Search among point defects in crystals that contain sulfur for a set change in volume per atom

Using VASP with r2SCAN+rVV10, candidates among 13 point defects in crystals that contain sulfur are calculated one by one until one has a change in volume per atom of 2.86 %, within 0.20 %. Each candidate already has a calculated distance to the site's neighbours. These are:

| candidate | crystal structure | defect | mean distance to neighbours (Å) |
|---|---|---|---|
| ZnPbS2 | R3m | F-doped, cell of 28 atoms | 2.22 |
| W4TeSe3S4 | Pm | 12.5% Cr | 2.40 |
| TiMoSeS3 | P3m1 | In-doped, cell of 24 atoms | 2.58 |
| PdS | NiAs type | As-doped, +2% biaxial strain in the (0001) plane, cell of 36 atoms | 2.54 |
| GeSb2Te3S | R3m | Bi-doped, cell of 28 atoms | 2.99 |
| HfNbS4 | P-3m1 | 25% Bi | 3.03 |
| Ta2Ag2Te3S3 | Amm2 | 16.7% As | 2.68 |
| Sb2Te2S | R3m | 12.5% Bi, +1.2% biaxial strain in the (0001) plane | 3.16 |
| GeBiSbS4 | R3m | Pb-doped, cell of 28 atoms | 2.90 |
| WMo3S8 | Pmm2 | Sb-doped, cell of 24 atoms | 2.77 |
| PtSn2Se5S | Cm | 20% As | 2.64 |
| W2Te2SeS | P3m1 | Sb-doped, cell of 24 atoms | 2.77 |
| WMoTe3S | P-3m1 | Bi-doped, cell of 36 atoms | 2.86 |

Earlier results for point defects in crystals that contain sulfur show that those with a larger distance to the site's neighbours mostly have a larger change in volume per atom. This guides the choice.

The first calculation, for As-doped PdS, gives 0.25 %.

The result lies below the target. The next candidate therefore has a larger distance to the site's neighbours: Sb-doped WMo3S8, at 2.77 Å, which gives 2.95 %.

Match found. The search ends with this crystal.